At which biaxial strain in the (111) plane does the density of LaB6 (Pm-3m) come to 4.898 g/cm³, within 0.009 g/cm³? Runs with r2SCAN in VASP 6.6.1 were made to find out. Runs were possible only at the following settings: -3, -2, -1 and 0 %.

The first run, at 0 %, gave 4.727 g/cm³. Because stretching a crystal usually lowers its density and the value so far was too low, the setting −2 % was tried next. It gave 4.846 g/cm³.

A straight line through the last two runs reached the target at about −2.9 %. The nearest setting available, −3 %, gave 4.901 g/cm³. That met the target of 4.898 g/cm³ within the tolerance, so the search stopped.